## Setting the density of Ba2TiTaO6 (P4/mmm) through the biaxial strain in the (001) plane

For Ba2TiTaO6 (P4/mmm), the aim is to find the biaxial strain in the (001) plane at which the density becomes 7.78 g/cm³, within 0.02 g/cm³. This was done with PBEsol, using Quantum ESPRESSO. I should say that runs are possible at -3, -2, -1 and 0 % and at nothing in between.

The first setting tried was 0 %, and it gave 7.58 g/cm³. The value so far is too low. Since stretching a crystal usually lowers its density, the next setting belongs on the side that corrects this, so I tried −2 %, which gives 7.79 g/cm³.

That meets the target within the tolerance, so there was no need to go further. In all, the search used two runs. Between the runs, an interpolation puts exactly 7.78 g/cm³ at about −1.90 %.